# A crystal of specified effective electron mass from crystals that contain silver

Among 10 crystals that contain silver, one with an effective electron mass of 0.388 mₑ, within 0.020 mₑ, is sought. Candidates are calculated one at a time with PBE in VASP 6.6.1.

Earlier calculations give the following values of band gap for the candidates:

| candidate | structure | band gap (eV) |
|---|---|---|
| Li4AgI5 | I4/mmm | 1.50 |
| KNbAg2S4 | I-42m | 0.91 |
| AlGaAg2O4 | P-3m1 | 0.99 |
| Ag4SiCO6 | C2 | 0.74 |
| SrAgAsS3 | Cc | 1.99 |
| NaAgTe | P4/nmm | 0.41 |
| ZnAgP2HO7 | P-1 | 2.60 |
| Ag3BO3 | R-3c | 0.94 |
| NaAg2SbS4 | I-42m | 0.68 |
| KTaAg2S4 | I-42m | 1.26 |

Among crystals that contain silver, those with a larger band gap have mostly had a larger effective electron mass in earlier results, and the choice of candidates follows this. For Ag4SiCO6, the first candidate, the effective electron mass is 0.557 mₑ. Too high. Next is NaAgTe, whose band gap is smaller at 0.41 eV, giving 0.076 mₑ. The last two results, joined by a straight line, reach the target at a band gap of about 0.62 eV. Of the remaining crystals, NaAg2SbS4 with 0.68 eV is closest. It gives 0.174 mₑ. Search ended without a match after three runs. From the results and the search rule, the wanted crystal should have a band gap between 0.68 eV and 0.74 eV, but no untried candidate falls in that range. Closest result: Ag4SiCO6, at 0.557 mₑ.